From a set of 12 crystals that contain indium, a crystal with a mean nearest-neighbour distance of 2.67 Å (tolerance 0.02 Å) is sought. The calculations are carried out with PBE+D3(BJ) in GPAW, for one candidate at a time.

The mean atomic mass of each candidate is already known and is listed below.

```
candidate            mean atomic mass (u)
InAs (P4/nmm)                          95
In2AsP (R3m)                           84
Cs2InAuBr6 (Fm-3m)                    106
In3AsP2 (P3m1)                         80
Al5Ga2InTe3Se5 (Pm)                    73
In2W2PC (Amm2)                        107
InAuSn (I4mm)                         144
Ga4In4Se7S (P3m1)                      83
InSbTe3 (R3m)                         124
In2SeS (Cm)                            85
AlIn3As2P2 (Pmm2)                      73
GaIn2As2P (P3m1)                       80
```

Among crystals that contain indium, earlier results indicate that a higher mean atomic mass mostly goes with a larger mean nearest-neighbour distance. The choice of candidates follows this trend.

For the first candidate, GaIn2As2P, the calculation yields 2.53 Å. Too low. The search turns to InAs, whose mean atomic mass of 95 u is higher, and finds 2.80 Å. Linear estimation from the two latest results points to a mean atomic mass near 88 u. The remaining candidate closest to this is In2SeS (85 u), for which the result is 2.58 Å. The search ends here without a match. Judging by the results obtained so far and by the rule that guided the search, the crystal sought should have a mean atomic mass between 85 u and 95 u, yet none of the candidates not yet computed falls within that interval. The closest value found was that of In2SeS, at 2.58 Å.